Finding the biaxial strain in the (001) plane that gives AlPtW6 (Pm-3) a wanted volume per atom

At which biaxial strain in the (001) plane does the volume per atom of AlPtW6 (Pm-3) reach 16.83 Å³, within 0.02 Å³? We answer this with EAM calculations in LAMMPS. The choice is limited to 0, +0.5, +1 and +1.5 %, the only settings at which runs can be made.

A first run at 0 % gives 16.71 Å³. The value is too low. Since stretching a crystal usually gives it more volume, the next setting to try is +1 %, which gives 16.93 Å³. Draw a straight line through the last two results: it hits the target near +0.55 %. The nearest setting we can use is +0.5 %, and it gives 16.82 Å³. This meets the target within the tolerance, and the search ends.